Using PBEsol in VASP 6.6.1, we calculate the transverse speed of sound of 12 crystals that contain niobium one by one until a value of 2.712 km/s, within 0.080 km/s, turns up.

We start from the mean nearest-neighbour distance of each candidate, known from earlier calculations:

```
candidate	structure	mean nearest-neighbour distance (Å)
Nb3W	P2/m	2.775
ZrNb2MoN4	P-3m1	2.198
Nb2C	CdI2 type	2.180
Rb2TaNbO6	P4/mmm	2.179
NbVCN	P3m1	2.126
Nb2W3	R-3m	2.744
LiNbO3	R3c	1.917
NbCrC	P3m1	2.032
Nb2SiS	P6_3/mmc	2.515
NbMo	Cmmm	2.753
Nb3CN2	Amm2	2.083
NbS	NiAs type	2.499
```

We choose candidates with one rule in mind: in earlier results for crystals that contain niobium, those with a larger mean nearest-neighbour distance mostly had a lower transverse speed of sound.

First up is NbVCN, which gives 4.653 km/s.

The value is above the target. A larger mean nearest-neighbour distance is therefore sought, and Nb3W (2.775 Å) is calculated next, giving 1.986 km/s.

A straight line through the last two results puts the target at a mean nearest-neighbour distance of about 2.598 Å. Of the remaining candidates, Nb2SiS comes closest, with 2.515 Å, and gives 3.325 km/s.

That result is too high, so a crystal with a larger mean nearest-neighbour distance comes next: Nb2W3, whose mean nearest-neighbour distance is 2.744 Å. It gives 2.640 km/s.

The value is within the tolerance, so the search ends with this crystal after four runs.